### Screening of films with (010) faces that contain selenium for a wanted ionisation energy

An ionisation energy of 5.665 eV, to within 0.040 eV, is the aim of a search among 10 films with (010) faces that contain selenium. Candidates are calculated one at a time with PBE in VASP. For each candidate, the mean nearest-neighbour distance from earlier calculations is shown in the table.

```
candidate,crystal structure,film,mean nearest-neighbour distance (Å)
Zn3TeSeS(010),Cm,8.2 Å,2.3899
Hg3TeSe2(010),Imm2,13.6 Å,2.6829
Zn2CdSe3(010),Imm2,18.7 Å,2.4946
CuAgGeSe3(010),Cm,8.2 Å,2.4067
Sb4Te3Se3(010),C2/m,6.2 Å,2.6991
Zn3Be3Se2S4(010),Cm,16.8 Å,2.1691
Pb6SeS5(010),C2/m,19.2 Å,2.8734
TaNbSe3(010),P2_1/m,5.2 Å,2.5351
ZnCd3Te2Se2(010),Cm,4.4 Å,2.5695
Bi2Sb2Te3Se3(010),Cm,4.2 Å,2.6995
```

Among films with (010) faces that contain selenium, a lower ionisation energy is mostly seen where the mean nearest-neighbour distance is larger, according to earlier results. This guides the selection.

The first candidate is Zn3Be3Se2S4(010), for which an ionisation energy of 6.064 eV is obtained. Since the target has been exceeded, Zn3TeSeS(010) is chosen for its larger mean nearest-neighbour distance of 2.3899 Å, and it gives 5.651 eV. The crystal sought is thus found after two runs.